For ZnS (P6_3mc), the biaxial strain in the (0001) plane is varied until the in-plane stress comes to -2.3 GPa, within 0.2 GPa. The calculations use Stillinger-Weber in LAMMPS. No settings other than -1.6, -0.8, +0.8 and +1.6 % can be run.

The search begins at +0.8 %, which gives 0.8 GPa.

Value too high. The correction follows from the fact that more stretching needs more tensile stress, so -0.8 % is run next and gives -0.9 GPa.

A linear estimate from the last two runs puts the target near -2.12 %. The next run is at -1.6 %, the closest setting available, and gives -2.2 GPa.

This matches the target within tolerance. Three runs in total.

The runs are summarized below in the order in which they were performed.

| strain (%) | in-plane stress (GPa) |
|---|---|
| 0.8 | 0.8 |
| -0.8 | -0.9 |
| -1.6 | -2.2 |